Screening crystals of space group Cmmm by mean nearest-neighbour distance

We search among 12 crystals of space group Cmmm for one with a mean nearest-neighbour distance of 2.724 Å within 0.020 Å, computing one candidate after the other with PBEsol in VASP. The table below lists the known mean atomic mass of each candidate.

<table>
<tr><th>candidate</th><th>mean atomic mass (u)</th></tr>
<tr><td>ZrSnO4</td><td>46</td></tr>
<tr><td>HfTi2MoO8</td><td>42</td></tr>
<tr><td>ScAlGa2N4</td><td>33</td></tr>
<tr><td>HfMoS4</td><td>67</td></tr>
<tr><td>BaCo3O4</td><td>47</td></tr>
<tr><td>ScTi3N4</td><td>31</td></tr>
<tr><td>NaCrF4</td><td>25</td></tr>
<tr><td>FeNiF4</td><td>32</td></tr>
<tr><td>FePt3</td><td>160</td></tr>
<tr><td>FeWMoB2</td><td>71</td></tr>
<tr><td>HfTi2VO8</td><td>38</td></tr>
<tr><td>Ni3IrSi8</td><td>49</td></tr>
</table>

Earlier results on crystals of space group Cmmm guide the search. In that group, crystals whose mean atomic mass is higher mostly have a larger mean nearest-neighbour distance.

The first candidate is FeNiF4, and its mean nearest-neighbour distance comes out as 1.998 Å. Too low, so we turn to a higher mean atomic mass and pick FePt3 (160 u). The result is 2.717 Å. This meets the target 2.724 Å, so this crystal is the one we look for. The search ends after two runs.